**Searching over biaxial strain in the (0001) plane for a target lattice thermal conductivity at 300 K in AlN (wurtzite)**

The aim here is to find the biaxial strain in the (0001) plane that gives AlN (wurtzite) a lattice thermal conductivity at 300 K of 284 W/(m K), within 5 W/(m K). I ran the calculations with PBEsol in VASP. Runs can be done at -2, -1, 0, +1 and +2 % and at no other setting.

I began with a run at +2 % and got 256 W/(m K).

My first run used a setting at one end of the available range, and its value was already too low. That left only the settings on one side, so I ran 0 % next, which gave 311 W/(m K).

Following a straight line through the last two runs leads to about +1.0 %. The nearest available setting, +1 %, gave 283 W/(m K).

Since this lies within the tolerance, no further runs were needed. The search took three runs in total.